**Searching over biaxial strain in the (0001) plane for a target volume per atom in W2TeSeS2 (P3m1)**

I looked for the biaxial strain in the (0001) plane at which W2TeSeS2 (P3m1) has a volume per atom of 20.073 Å³, allowing 0.060 Å³ either way, and used rev-vdW-DF2 in VASP 6.6.1 for every run. The settings are limited to -3, -2, -1 and 0 %, so any run has to use one of them.

At -3 %, the first run gave 19.277 Å³.

The current value is too low. Stretching a crystal usually gives it more volume, so I chose -2 % as the next setting. It gave 19.590 Å³.

A linear estimate from the last two runs points to about -0.5 %. I used 0 %, the closest available setting, and it gave 20.221 Å³.

Since the target falls between the runs at -2 % and 0 %, I chose -1 %, between the two. It gave 19.904 Å³.

No setting met the tolerance. The target of 20.073 Å³ lies between the results for -1 % and 0 %, which are neighbouring settings, but neither result is close enough. The closer of the two is 0 %, at 20.221 Å³. A straight line between the two results reaches the target at about -0.5 %.